Search over thickness of a film with (010) faces for LiInSe2 (Pna2_1), target mean nearest-neighbour distance 2.538 Å within 0.003 Å, using PBE in the unnamed code. Runs are possible only at 4.3, 8.6, 12.8 and 17.1 Å.

Start at 12.8 Å, giving 2.552 Å. Too high. A second run at 8.6 Å shows which way to go. It gives 2.538 Å. The target of 2.538 Å is met within tolerance, so the search stops here.